# A search over the biaxial strain in the (001) plane for the volume per atom of AlGa4As4P (Cm)

Using PBEsol as run in the unnamed plane-wave code, calculations are performed for AlGa4As4P (Cm) at several values of the biaxial strain in the (001) plane until its volume per atom lies within 0.03 Å³ of 22.59 Å³. Only the settings 0, +0.75, +1.5 and +2.25 % are available for the runs.

As a starting point, a run at 0 % yields 22.16 Å³. So far the value is too low. Since stretching a crystal usually gives it more volume, the next setting should lie on the side that corrects this, and +1.5 % was chosen. It gave 22.58 Å³. With this result the target of 22.59 Å³ is met within the tolerance, and the search ends.